The aim is to identify, among 8 single layers that contain sulfur, a crystal whose effective electron mass is 0.105 mₑ to within 0.004 mₑ. Candidates are calculated one after another with LDA using SIESTA 5.4.2. The geometries used here were obtained from an earlier relaxation with r2SCAN. The table below lists, for each candidate, the band gap obtained in earlier calculations.

| candidate | band gap (eV) |
|---|---|
| Ga4TeSeS2 | 1.52 |
| Ga2SeS | 2.16 |
| Ga2TeS | 1.42 |
| Ga6Se5S | 1.91 |
| Bi6Te4Se4S | 0.84 |
| In6Se5S | 1.44 |
| Sb6Te4Se4S | 0.60 |
| As6Te4Se4S | 0.81 |

Among single layers that contain sulfur, a larger band gap has mostly gone with a larger effective electron mass in earlier results, and the search uses this as a guide.

The first candidate is Ga6Se5S, with an effective electron mass of 0.163 mₑ. As the result exceeds the target, the next candidate should have a smaller band gap. Ga2TeS, with 1.42 eV, yields 0.202 mₑ. The result for Ga2TeS moved away from the target, contrary to the rule of thumb. The band gap therefore does not determine the outcome alone. To bring the result down, a crystal with a smaller band gap is chosen, namely Sb6Te4Se4S at 0.60 eV, and it yields 0.103 mₑ. This crystal is the one that was sought, and the search ends here.